The aim is to find which of 9 films with (10-10) faces has a surface energy of 0.656 J/m², within 0.050 J/m². The surface energy is calculated with SevenNet-0 in SevenNet, one candidate at a time. The mean nearest-neighbour distance of each candidate is already known from earlier calculations and is listed in the table below.

```
candidate      crystal structure    film  mean nearest-neighbour distance (Å)
Al3Cu2(10-10)              P-3m1  10.8 Å                                 2.45
InSb(10-10)             wurtzite   4.0 Å                                 2.83
CaGe2(10-10)              P6_3mc   3.5 Å                                 2.74
YGaPb(10-10)               P-62m   6.6 Å                                 2.95
Hf2CN(10-10)               P-3m1   5.5 Å                                 2.23
Hf2S(10-10)             P6_3/mmc   8.8 Å                                 2.61
FePt(10-10)                 R-3m   5.5 Å                                 2.53
TiPdGe(10-10)              P-62m   3.8 Å                                 2.57
MnBi(10-10)            NiAs type   3.7 Å                                 2.81
```

The search is guided by a trend seen in earlier results for films with (10-10) faces, where a larger mean nearest-neighbour distance mostly comes with a lower surface energy.

The first candidate is MnBi(10-10), and its surface energy comes out as 0.500 J/m².

As the result falls short of the target, we turn to a crystal with a smaller mean nearest-neighbour distance, namely Hf2S(10-10) (2.61 Å), which yields 1.502 J/m².

A straight line through the last two results puts the target at a mean nearest-neighbour distance of about 2.78 Å. Of the candidates left, CaGe2(10-10) (2.74 Å) comes nearest, and it gave 0.628 J/m².

CaGe2(10-10) meets the target of 0.656 J/m² with 0.628 J/m², after three runs.